### Worked example: the strain along [100] under uniaxial stress at which CoW2B2 (Immm) reaches a given density

Here the strain along [100] under uniaxial stress is varied until the density of CoW2B2 (Immm) lies within 0.007 g/cm³ of 14.832 g/cm³. Every run uses PET-OMAD-S and the program UPET 0.3.1. The settings at which a run can be made are -1, -0.5, 0, +0.5 and +1 %, and none besides.

We begin at 0 % and obtain 14.757 g/cm³.

It is known that stretching a crystal usually lowers its density. With the present result too low, that points us towards −0.5 %, and the calculation there gives 14.794 g/cm³.

From a linear estimate, about −1.01 % should hit the target. The closest available setting is −1 %, and its result is 14.828 g/cm³.

This lies within the tolerance, so we are finished after three runs.

The runs described above are listed in the table below, in the order in which they were carried out.

```json
[
  {"strain (%)": 0, "density (g/cm³)": 14.757},
  {"strain (%)": -0.5, "density (g/cm³)": 14.794},
  {"strain (%)": -1, "density (g/cm³)": 14.828}
]
```